The pressure at which SiO2 (rutile) reaches a target Poisson's ratio

We look for the pressure at which the Poisson's ratio of SiO2 (rutile) reaches 0.2151 within 0.0009, and answer this with PBEsol calculations in Quantum ESPRESSO. Calculations are possible at 0, 2, 4 and 8 GPa and at no intermediate or further settings.

Our first run uses 4 GPa and returns 0.2196.

To find the direction from a value that is too high, we add a run at 0 GPa, which yields 0.2107.

A straight line through the last two runs reaches the target at about 2.0 GPa. The nearest available setting is 2 GPa, and it gives 0.2152.

The value falls within the tolerance, and the search concludes here.